This search covers 14 crystals that contain oxygen. The goal is a maximum atomic spin moment of 3.68 μB within 0.10 μB, and candidates are calculated one after another using PBE in GPAW 26.7.0.

Earlier calculations give the following values of density of states near the Fermi level for the candidates:

```
candidate   structure  DOS within 0.2 eV of the Fermi level (states/eV per atom)
MnFeO3            R-3                                                       0.37
MnFeSb2O6          R3                                                       0.26
Ba2CdOsO6       Fm-3m                                                       0.50
LaScRu2O6          R3                                                       0.48
Mn3CrO6            R3                                                       0.47
BaCoCO2        P4/mmm                                                       0.70
TaVO4            Cmmm                                                       0.50
TiNbO4           Imm2                                                       0.59
MnZnTeO          P3m1                                                       0.07
MnBiO3            R3m                                                       0.13
Ca2TiCrO6      P4/mmm                                                       0.31
Ba2MgIrO6       Fm-3m                                                       0.33
La2MnFeO6         R-3                                                       0.32
Ti3Pb3S2O2         C2                                                       0.56
```

In earlier results for crystals that contain oxygen, candidates with a higher density of states near the Fermi level mostly showed a smaller maximum atomic spin moment. That trend guides the selection here. Starting with MnFeO3, we obtain 3.51 μB. That is below the target, so the next candidate should have a lower density of states near the Fermi level: Ba2MgIrO6, whose density of states near the Fermi level is 0.33 states/eV per atom. It gives 1.34 μB. The result for Ba2MgIrO6 moved away from the target, against the rule of thumb, so density of states near the Fermi level is not all that counts. The search continues. Since the value is too low, the next choice is MnBiO3, whose density of states near the Fermi level of 0.13 states/eV per atom is lower. It yields 3.63 μB. This crystal falls within the tolerance of the target, so the search ends with it.